## The isotropic strain at which PbO2 (rutile) reaches a target pressure

I looked for the isotropic strain at which the pressure of PbO2 (rutile) reaches 9.1 GPa, within 0.6 GPa, by calculating it with PBE in the unnamed code. Only -3, -2.4, -1.8, -1.2 and -0.6 % can be used as settings.

I started at -3 %, which gives 13.7 GPa. I found the value to be too high. As compressing the lattice raises the pressure, the next setting to try was -1.8 %, and it gave 7.4 GPa. Drawing a straight line through the two most recent results puts the target at roughly -2.12 %. The nearest setting I can use is -2.4 %. It gives 10.4 GPa. Since the target of 9.1 GPa lies between the results of the adjacent settings -2.4 % and -1.8 %, and neither is within the tolerance, the search stops here without a match. I take -2.4 % as the closest setting (10.4 GPa). A linear estimate puts the target at about -2.14 %.

All runs discussed above are listed in the table that follows, from first to last.

```
strain (%)  pressure (GPa)
-3                    13.7
-1.8                   7.4
-2.4                  10.4
```